Using UPET 0.3.1 with PET-OMat-S, candidates from 13 crystals that contain arsenic are calculated one by one until the shear modulus matches 29.3 GPa within 1.0 GPa. Earlier calculations give the mean nearest-neighbour distance of each candidate, listed in the table below.

| candidate | structure | mean nearest-neighbour distance (Å) |
|---|---|---|
| Ga5InSbAs2P3 | Pm | 2.443 |
| Co2As | P4/nmm | 2.293 |
| BaNbMnAs2 | I-4m2 | 2.750 |
| Al3Ga3AsP5 | P1 | 2.389 |
| MnAs4 | P-1 | 2.368 |
| AlBSbAs | Pm | 2.277 |
| Al4AsP3 | P6_3mc | 2.395 |
| AlGa5As2N4 | Cm | 2.052 |
| AlGaAsN | I2_12_12_1 | 2.094 |
| BaFeHgAs2 | I-4m2 | 2.840 |
| Ga3In2As4P | R3m | 2.515 |
| In2WMoAs2 | C2/m | 2.750 |
| GaInAs2 | P-4m2 | 2.557 |

To pick the next candidate, we use a trend seen in earlier results for crystals that contain arsenic: a larger mean nearest-neighbour distance mostly comes with a lower shear modulus.

1. Starting with Co2As, the result is 45.1 GPa.
2. That is too high, so the next candidate should have a larger mean nearest-neighbour distance: GaInAs2, with 2.557 Å. It gives 29.2 GPa.

Here the search ends, since this is the crystal we wanted.